**Matching a target minimum direct gap within a set of crystals of four elements**

We want to find which of 12 crystals of four elements has a minimum direct gap of 2.42 eV, within 0.10 eV. We calculate the minimum direct gap for one candidate at a time with PBE in GPAW 26.7.0. The following table gives the mean atomic mass for each candidate, which is known before the search.

| candidate | mean atomic mass (u) |
|---|---|
| Ba2SrTi3O9 (P4mm) | 43.3 |
| Na3TaNb2O9 (P-3m1) | 38.6 |
| YScAlN3 (P3m1) | 33.8 |
| ZnHgPbTe3 (P3m1) | 142.7 |
| SrAgOF (P4/nmm) | 57.6 |
| CdSi2GeO7 (C2) | 32.1 |
| MgZnAl4Se8 (F-43m) | 59.2 |
| HfGe2SnO6 (P4/mmm) | 53.8 |
| LaYAl2O6 (R32) | 37.8 |
| CsLu2AsC (P4mm) | 114.0 |
| Zn3Cd5SeS7 (P3m1) | 66.3 |
| Bi4PIO4 (C2/m) | 105.8 |

For crystals of four elements, earlier results link a higher mean atomic mass to a smaller minimum direct gap in most cases, and this guides the choice.

Our first calculation treats SrAgOF and gives a minimum direct gap of 0.39 eV.

The value falls short of the target. We therefore try CdSi2GeO7, which has a lower mean atomic mass of 32.1 u, and obtain 2.94 eV.

The last two results suggest, by a straight line, a mean atomic mass of about 37.3 u for the target. Among the candidates left, LaYAl2O6 (37.8 u) is nearest, and its result is 4.63 eV.

The rule of thumb fails for LaYAl2O6, whose result lies further from the target. Clearly the mean atomic mass does not tell the whole story, and the search goes on. To bring the result down, we look for a crystal with a higher mean atomic mass. HfGe2SnO6, at 53.8 u, gives 1.62 eV.

A linear estimate from the last two results points to a mean atomic mass of about 49.5 u. Ba2SrTi3O9 comes closest among those left, with 43.3 u, and gives 2.38 eV.

That is close enough to 2.42 eV, and the search ends with this crystal.